This part of the report searches for the strain along [1-100] under uniaxial stress that gives Sn3N4 (P31c) a transverse strain of -0.80 %, within 0.08 %, based on calculations with SevenNet-l3i5 in SevenNet. Only the settings -2.4, -1.2, +1.2 and +2.4 % were available for the runs.

The first run, at -1.2 %, gives 0.39 %. It is known that a crystal that is stretched in one direction usually shrinks across it. As the current value was too high, this pointed towards +1.2 %, and that run returned -0.39 %. From a linear estimate based on the last two runs, the target should be reached at about +2.5 %. Running at the nearest available setting, +2.4 %, gives -0.76 %. That is within the tolerance, so this run concluded the search.